In this example, the question is which of 9 crystals of space group Fmmm that contain silicon has a volume per atom of 13.518 Å³, within 0.400 Å³. We calculate the volume per atom for one candidate at a time, using SevenNet-0 in SevenNet.

To guide the choice, the table below gives the known mean atomic mass for every candidate.

| candidate | mean atomic mass (u) |
|---|---|
| W2MoSi6 | 70.24 |
| TaW2Si6 | 79.68 |
| TiSiO4 | 23.32 |
| VW2Si6 | 65.24 |
| SiGeO4 | 27.45 |
| SnSiO4 | 35.13 |
| ZrSiO4 | 30.55 |
| NbW2Si6 | 69.90 |
| HfSiO4 | 45.10 |

Among crystals of space group Fmmm that contain silicon, those with a higher mean atomic mass have mostly shown a smaller volume per atom in earlier results. That rule guides the choice here. The first candidate is TiSiO4, and its volume per atom comes out as 21.552 Å³. That is too high, so next is a crystal with a higher mean atomic mass: VW2Si6, at 65.24 u. It gives 13.417 Å³. This crystal matches the target, which ends the search after two runs.